Which of 10 crystals that contain gadolinium has an elastic constant C33 of 144 GPa within 3 GPa is determined by MACE-MPA-0 calculations in MACE, one candidate at a time. Earlier calculations give the formation energy of each candidate, listed below.

| candidate | structure | formation energy (eV/atom) |
|---|---|---|
| SmGd | NiAs type | -0.0065 |
| LaGdGe2Sn2 | I-4m2 | -0.5059 |
| GdTiSO2 | P4/mmm | -2.5187 |
| GdTlTeSe | R3m | -1.2482 |
| Gd2Se2S | P-6m2 | -1.7578 |
| GdGaO3 | R3c | -2.7747 |
| GdSeS | P4/nmm | -1.7062 |
| EuGdO2 | R3m | -2.9355 |
| LaGdTeO2 | P3m1 | -3.0086 |
| GdYSi4 | I-4m2 | -0.5766 |

In crystals that contain gadolinium, earlier results link a higher formation energy mostly to a lower elastic constant C33. This trend guides which candidate comes next. We start with GdTiSO2, which gives 176 GPa. The result is too high. Next is GdSeS, whose formation energy is higher (-1.7062 eV/atom), giving 142 GPa. This is within tolerance of the target, 144 GPa, so this crystal is the one sought. The search took two runs.